# Biaxial strain in the (0001) plane as a control on the mean nearest-neighbour distance of CaZnCdSb2 (P3m1)

I now ask what biaxial strain in the (0001) plane brings the mean nearest-neighbour distance of CaZnCdSb2 (P3m1) to 2.873 Å, allowing a tolerance of 0.003 Å. To find out, I carried out a series of PBEsol calculations in VASP 6.6.1. Calculations are available only at the following settings: -2, -1, 0, +1 and +2 %.

The first run, at −2 %, gives 2.824 Å. The search has so far produced a value that is too low. As stretching a crystal usually moves its atoms apart, the setting to try next is −1 %. Its result is 2.840 Å.

On a linear estimate from the last two runs, the target lies at about +1.1 %. The next run was therefore at +1 %, which is as close as the settings allow, and it gives 2.873 Å. That is close enough to 2.873 Å, and the search is complete.

For reference, I collect every run from this section in the following table, in the order in which they were carried out.

```json
[
  {"strain (%)": -2, "mean nearest-neighbour distance (Å)": 2.824},
  {"strain (%)": -1, "mean nearest-neighbour distance (Å)": 2.840},
  {"strain (%)": 1, "mean nearest-neighbour distance (Å)": 2.873}
]
```